# Searching films that contain iridium for a target density of states near the Fermi level

In this example we had 13 films that contain iridium and wanted to find one with a density of states near the Fermi level of 0.582 states/eV per atom, within 0.040 states/eV per atom. We calculated the density of states near the Fermi level with PBEsol in VASP, one candidate at a time.

Before starting, we collected the mean nearest-neighbour distance of every candidate from earlier calculations, as shown in the following table.

| candidate | crystal structure | film | mean nearest-neighbour distance (Å) |
|---|---|---|---|
| Cs2IrCl6(111) | Fm-3m | 5.8 Å | 2.59 |
| Rh3Ir2(111) | – | 11 Å, Ir at the surface | 2.66 |
| Al2Cu2Ir(0001) | – | 10 Å, Ir at the surface | 2.42 |
| NiIrRu2(110) | – | 8 Å, Ni at the surface | 2.51 |
| PtIrSi2(010) | P2_1/m | 3.5 Å | 2.35 |
| Ir3W(0001) | P6_3/mmc | 6.6 Å | 2.64 |
| Pd3Ir2(001) | Immm | 13.6 Å | 2.66 |
| NiPd2IrSi2(11-20) | P3m1 | 4.0 Å | 2.32 |
| NiPd2IrGe2(001) | P-4m2 | 12.7 Å | 2.47 |
| TiIrSi2(010) | P2_1/m | 8.0 Å | 2.41 |
| CoNiIrSi6(100) | I4mm | 5.7 Å | 2.29 |
| Ni2Ir3(100) | C2/m | 11.3 Å | 2.54 |
| AlCu2Ir(110) | – | 8 Å, Ir at the surface | 2.51 |

We used a trend seen in earlier results for films that contain iridium: those with a larger mean nearest-neighbour distance mostly had a higher density of states near the Fermi level. This guided which candidate we picked.

We started with Pd3Ir2(001). Its density of states near the Fermi level was 1.500 states/eV per atom.

Since the value was too high, the next candidate needed a smaller mean nearest-neighbour distance. We took TiIrSi2(010) (2.41 Å), which gave 0.621 states/eV per atom.

Its result fell within the tolerance of the target, and we ended the search after two runs.